**Which number of layers gives the wanted band gap for WS2 (P6_3/mmc)**

The band gap of WS2 (P6_3/mmc) should come to 1.625 eV, within 0.040 eV. The question is which number of layers achieves this. Runs with HSE06@PBE in GPAW are used to find out. The structures used here come from an earlier relaxation with rev-vdW-DF2. Only 1, 2, 3 and 4 layers can be used. Other settings are not available for runs.

At 3 layers, the first calculation gives 1.734 eV.

The value is too high. With only one run, the right direction is unclear. The second run, at 4 layers, gives 1.632 eV.

The result meets the target of 1.625 eV within the tolerance. The search stops after two runs.